Calculations with PBE in VASP are used to search 12 yttrium-doped crystals for one with a change in volume per atom of 1.46 %, within 0.20 %. Only one candidate is calculated at a time.

The table below lists the distance to the site's neighbours of the candidates, taken from earlier calculations.

| candidate | crystal structure | defect | mean distance to neighbours (Å) |
|---|---|---|---|
| HfSiO4 | Cmmm | Y-doped, cell of 24 atoms | 2.20 |
| CaCuO2 | P4/mmm | Y-doped, cell of 32 atoms | 2.43 |
| Ca2Sn | Pnma | Y-doped, cell of 24 atoms | 3.12 |
| La2O3 | P-3m1 | Y-doped, cell of 30 atoms | 2.45 |
| CaCdF4 | P4/mmm | Y-doped, cell of 24 atoms | 2.29 |
| SrTiO3 | cubic perovskite | Y-doped, cell of 40 atoms | 2.70 |
| Zr3HfO8 | Amm2 | Y-doped, cell of 24 atoms | 2.29 |
| HfSnO4 | Cmmm | Y-doped, cell of 24 atoms | 2.24 |
| ScSbO4 | Cmmm | Y-doped, cell of 24 atoms | 2.22 |
| ZrNi5 | F-43m | Y-doped, cell of 24 atoms | 2.87 |
| ZrMo2 | cubic Laves | Y-doped, cell of 24 atoms | 3.22 |
| ZrTiC2 | R-3m | Y-doped, cell of 28 atoms | 2.39 |

Earlier results for yttrium-doped crystals show that those with a larger distance to the site's neighbours mostly have a smaller change in volume per atom. This is used to guide the choice of the next candidate.

For Y-doped HfSnO4, taken first, the change in volume per atom comes out as 3.02 %.

As the result is too high, Y-doped La2O3 is taken next, its distance to the site's neighbours of 2.45 Å being larger. The calculation gives -1.43 %.

Since the result falls short of the target, the next candidate should have a smaller distance to the site's neighbours. Y-doped CaCdF4 is chosen (2.29 Å), and 3.39 % is obtained.

From a linear estimate based on the last two results, the target should be met at a distance to the site's neighbours near 2.35 Å. The closest candidate left is Y-doped ZrTiC2, with 2.39 Å, for which 1.46 % is obtained.

The search is concluded here, as this crystal gives the required value.